Below, the strain along [001] under uniaxial stress is varied for WMo (Cmmm) until its minimum optical phonon frequency lies within 1 cm⁻¹ of 139 cm⁻¹. The calculations were done in SIESTA 5.4.2 with PBE. Calculations are available only at the following settings: 0, +0.5, +1 and +1.5 %.

Starting at +1 %, we obtain 132 cm⁻¹. This value is too low. With only one run we cannot tell in which direction to move, so we try 0 % next and get 140 cm⁻¹. With this result the target of 139 cm⁻¹ is met, and the search ends. For an exact value of 139 cm⁻¹, interpolation between the runs gives about +0.125 %.